We want to find the pressure at which C (diamond) has a mean nearest-neighbour distance of 1.5397 Å, give or take 0.0005 Å. To find it, we run PBE in VASP 6.6.1. The set of possible runs is limited to 0, 2, 4, 6 and 8 GPa.

Starting at 0 GPa, the result is 1.5465 Å. The value so far is too high. We know that pressure usually brings the atoms closer together, so the next setting should lie on the side that corrects this. That points to 4 GPa, which gives 1.5419 Å.

A linear estimate from the last two points puts the target near 5.9 GPa. So we go to 6 GPa, the closest available setting, and get 1.5396 Å. That meets the target of 1.5397 Å within the tolerance. The search took three runs in total.